The search looks among 11 crystals that contain thorium for one with a density of states near the Fermi level of 0.43 states/eV per atom, to within 0.03 states/eV per atom. Candidates are calculated one after the other with PBEsol in the unnamed code. Earlier calculations provide the mean nearest-neighbour distance for all candidates, shown in the table.

\begin{tabular}{lr}
\hline
candidate & mean nearest-neighbour distance (Å) \\
\hline
ThZnIr (P-62m) & 2.772 \\
ThOs2Si2 (I4/mmm) & 2.562 \\
ThAlRh (P-62m) & 2.781 \\
ThV2H2 (P6/mmm) & 2.097 \\
Th2CoN3 (Immm) & 2.106 \\
ThRu2 (cubic Laves) & 2.830 \\
ThGe2 (I4\_1/amd) & 2.710 \\
ThInNi (P-62m) & 2.825 \\
ThY (CsCl type) & 3.421 \\
Th2Cu (I4/mcm) & 2.971 \\
ThPd2Si2 (I4/mmm) & 2.569 \\
\hline
\end{tabular}

Among crystals that contain thorium, a larger mean nearest-neighbour distance has mostly gone with a higher density of states near the Fermi level in earlier results, and the search uses this as a guide. The search starts with ThInNi, whose density of states near the Fermi level comes out as 0.56 states/eV per atom. To bring the value down, a crystal with a smaller mean nearest-neighbour distance is chosen: ThZnIr, at 2.772 Å. It gives 0.66 states/eV per atom. The result for ThZnIr does not follow the rule of thumb and lies further from the target. Other factors besides the mean nearest-neighbour distance play a part, and the search goes on. Since the value is too high, the search turns to a smaller mean nearest-neighbour distance, choosing ThPd2Si2 (2.569 Å). It gives 0.45 states/eV per atom. With this result the target is met, and the search among the crystals is complete.